# Finding the strain along [010] under uniaxial stress that gives B4PN3 (Pmm2) a chosen volume per atom

We asked at which strain along [010] under uniaxial stress the volume per atom of B4PN3 (Pmm2) reaches 7.22 Å³, to within 0.01 Å³, and answered this with PET-MAD-S 1.6 calculations in UPET. The setting can take only the values 0, +1.2, +2.4 and +3.6 %, and no other values were available for the calculations.

The search begins at +1.2 %, with a result of 7.28 Å³. Our value is too high. We know that stretching a crystal usually gives it more volume, so the next setting to try is 0 %, and it yields 7.22 Å³. That result lies within the tolerance, so the search stops after two runs.